The task is to find, among 13 films that contain aluminium, a crystal whose ionisation energy is 6.81 eV within 0.10 eV. I run PBE in VASP for one candidate after another. For the structures themselves I relied on a prior relaxation with PBEsol.

Before starting, I list the band gap of the candidates, which earlier calculations have already provided.

```
candidate            crystal structure                     film  band gap (eV)
Sc2Al5Ga3N10(11-20)                  –   8 Å, Sc at the surface          2.279
Al2PN(11-20)                       R3m                    6.9 Å          1.378
AlGa2As3(010)                     Imm2                   12.1 Å          0.898
AlInO3(100)                       C2/m                   12.6 Å          2.592
AlIn3N4(10-10)                       –  12 Å, Al at the surface          0.495
Al2B3SbN6(11-20)                     –   8 Å, Sb at the surface          2.561
Al2CS(11-20)                      P3m1                    8.6 Å          1.359
Al2O3(11-20)                      R-3c                    7.2 Å          3.247
ScAlIn2N4(110)                       –   9 Å, Al at the surface          0.225
AlIn2As3(11-20)                   P3m1                    6.3 Å          0.424
Sc2AlN3(001)                      Immm                   18.3 Å          0.644
Al2GaSb3(11-20)                   P3m1                   10.9 Å          0.472
Al3GaO6(11-20)                     R-3                    4.8 Å          2.909
```

For films that contain aluminium, a larger band gap has mostly gone with a higher ionisation energy in earlier results, and this guides my choice.

I begin the search with Sc2AlN3(001) and obtain 3.32 eV.

This is too low, so I take a crystal with a larger band gap next: Al2O3(11-20), whose band gap is 3.247 eV. It gives 6.92 eV.

I draw a straight line through the last two points and read off a band gap of about 3.167 eV. Among those left, Al3GaO6(11-20) (2.909 eV) is nearest, and I get 6.86 eV.

So this crystal is the one I wanted, and I stop here.